We have 13 crystals that contain gallium and want the one with an effective electron mass of 0.564 mₑ, allowing 0.020 mₑ. The effective electron mass is calculated with PBEsol in VASP for one candidate at a time.

Earlier calculations give the band gap of each candidate, listed in the table below.

\begin{tabular}{lrr}
\hline
candidate & structure & band gap (eV) \\
\hline
Sc3Ga4InN8 & P1 & 2.13 \\
KNaGa2O4 & P-1 & 2.97 \\
K3GaF6 & Fm-3m & 5.87 \\
LaGaO3 & cubic perovskite & 3.32 \\
ScAl2Ga3N6 & Cm & 2.73 \\
Ga4As3P & Pmm2 & 0.73 \\
Ga4InN5 & I-4m2 & 0.99 \\
ScGaCu2O4 & Imm2 & 1.42 \\
Y2GaInN4 & R3m & 1.01 \\
ScGa3Cu4O8 & P-3m1 & 0.96 \\
YGa3In2N6 & P31m & 1.02 \\
AlGa3Ag4Te4Se4 & C2 & 0.40 \\
ZnAlGa3CdO8 & R3m & 2.25 \\
\hline
\end{tabular}

Earlier results tell us something useful here: among crystals that contain gallium, the effective electron mass is mostly larger when the band gap is larger. The choice of candidates follows this trend.

The first candidate is Y2GaInN4, and its effective electron mass comes out as 0.318 mₑ.

Too low. Next is KNaGa2O4, whose band gap is larger, at 2.97 eV. Its result is 0.303 mₑ.

Unexpectedly, KNaGa2O4 lands further from the target than before. The band gap alone does not decide the result. We keep searching. Since we are below the target, we move to a larger band gap and try K3GaF6, with a band gap of 5.87 eV. This gives 0.556 mₑ.

The result is within the tolerance, and this crystal is the one the search was after.